This search looks for the strain along [010] under uniaxial stress that brings the minimum direct gap of MgGeN2 (Pna2_1) to 4.041 eV within 0.007 eV. All runs use HSE06@PBE in GPAW. Before these calculations, all structures were relaxed with PBEsol. Runs are possible at 0, +1, +2 and +3 % only, so the answer has to be one of these settings.

A first run is made at 0 % and gives 4.093 eV.
Starting at the edge of the range produced a result that was too high. The search therefore continues on the one remaining side with +2 %, for which the calculation gives 3.994 eV.
Drawing a straight line through the last two results puts the target at about +1.1 %. Of the available settings, +1 % is nearest, and it gives 4.044 eV.
This is within the tolerance, and the search ends after three runs.